## Effect of share of Ti replaced by Hf on the formation energy of La2Ti2O7 (Fd-3m)

The aim is to find the share of Ti replaced by Hf at which the formation energy of La2Ti2O7 (Fd-3m) reaches -3.7306 eV/atom, within 0.0200 eV/atom. This is determined by calculations with r2SCAN in VASP. No settings other than 0, 25, 50, 75 and 100 % are accessible to calculation.

At 75 %, the first run yields -3.8746 eV/atom. This value is too low, and a single run does not show which way to go. A second run is therefore made at 50 %, giving -3.7957 eV/atom. Drawing a straight line through the two latest results gives about 29 % for the target. The run is made at 25 %, the nearest available setting, and yields -3.7183 eV/atom. With -3.7183 eV/atom at 25 %, the target is met after three runs.